Calculations with revPBE in GPAW are used to find a suitable biaxial strain in the (001) plane for HfTiO4 (I-4m2). The target is a mean nearest-neighbour distance of 2.0025 Å. The tolerance is 0.0006 Å. The available settings are limited to -2.4, -1.6, -0.8 and 0 %.

The starting setting is 0 %. The calculated value there is 2.0102 Å. The value so far is too high. Since stretching a crystal usually moves its atoms apart, the next setting is taken from the side this points to. That setting is −0.8 %. It gives 2.0071 Å. The change moved the value toward the target without reaching it. The next run continues in the same direction, at −1.6 %. It gives 2.0024 Å. The result is close enough to the target. The search finishes after three runs. Interpolation gives about −1.583 % as the setting for exactly 2.0025 Å.